Target: transverse strain of MgCd2Se3 (Cmc2_1) equal to -0.179 %, tolerance 0.040 %. Variable: strain along [010] under uniaxial stress. Method: PET-OMAD-S. Program: UPET 0.3.1. Runs are available only at the following settings: -1, -0.5, +0.5 and +1 %.

The first run is made at -1 % and gives 0.364 %. The current result is too high. It is known that a crystal that is stretched in one direction usually shrinks across it. Accordingly, -0.5 % is chosen next. Result: 0.183 %.

A straight line through the two most recent results crosses the target at approximately +0.50 %. Calculated at +0.5 %: -0.183 %. The result agrees with the target of -0.179 % within the tolerance. The search is complete after three runs.